**Looking through films that contain nitrogen for a set ionisation energy**

Here are 12 films that contain nitrogen. We want one whose ionisation energy comes to 4.92 eV, within 0.08 eV. Candidates are calculated one after another with PBE in VASP.

For each candidate, the mean nearest-neighbour distance comes from earlier calculations. They are listed below.

| candidate | crystal structure | film | mean nearest-neighbour distance (Å) |
|---|---|---|---|
| ZrWN2O2(010) | Pc | 10.2 Å | 1.9371 |
| YN(110) | rock salt | 6.9 Å | 2.2340 |
| GaIn2N3(100) | I-4m2 | 5.2 Å | 2.0326 |
| GaInN2(11-20) | R3m | 10.2 Å | 1.9809 |
| Al5B5P2N8(11-20) | – | 7 Å, P at the surface | 1.6526 |
| Y2Sc3N5(010) | Immm | 7.0 Å | 2.2714 |
| InAlN2(11-20) | P3m1 | 8.3 Å | 1.9308 |
| ScN(001) | rock salt | 4.5 Å | 2.1357 |
| Cs2C2SN2O(100) | – | 8 Å, O at the surface | 1.7609 |
| Sc3AlInN5(010) | Imm2 | 4.5 Å | 2.1373 |
| Li4IN(11-20) | R-3m | 7.7 Å | 2.0968 |
| GaAl3N4(11-20) | R-3m | 5.8 Å | 1.9189 |

Among films that contain nitrogen, a larger mean nearest-neighbour distance usually goes with a lower ionisation energy. The search uses this as a guide.

1. Starting with Y2Sc3N5(010), we get 3.33 eV.
2. The result is too low. The next pick is GaInN2(11-20), with a smaller mean nearest-neighbour distance of 1.9809 Å. It returns 5.28 eV.
3. Drawing a straight line through the last two results suggests a mean nearest-neighbour distance of about 2.0345 Å. Next is GaIn2N3(100), which comes nearest with 2.0326 Å. It returns 5.14 eV.
4. A linear estimate from the last two results points to a mean nearest-neighbour distance near 2.1138 Å. The closest remaining candidate is Li4IN(11-20), with 2.0968 Å. Its result is 3.93 eV.

The search ends here without a match. Judging by the results so far and the rule that guided the search, the wanted crystal should have a mean nearest-neighbour distance between 2.0326 Å and 2.0968 Å. None of the untried candidates falls in that range. The closest result came from GaIn2N3(100), with 5.14 eV.